For Al2Ga2SiO8 (Cm), the biaxial strain in the (001) plane giving a density of 4.35 g/cm³, within 0.01 g/cm³, was sought. The runs used PBEsol in VASP. Runs were available for -0.75, 0, +0.75 and +1.5 %, and only for these.

A first run was made at -0.75 %. It gave 4.48 g/cm³. The value so far was too high. Because stretching a crystal usually lowers its density, the next run used 0 %, which gave 4.43 g/cm³.

A linear estimate from the last two runs put the target at about +1.20 %. The run was made at +1.5 %, the closest setting available, and gave 4.35 g/cm³. With this the target of 4.35 g/cm³ was met within the tolerance, and the search stopped.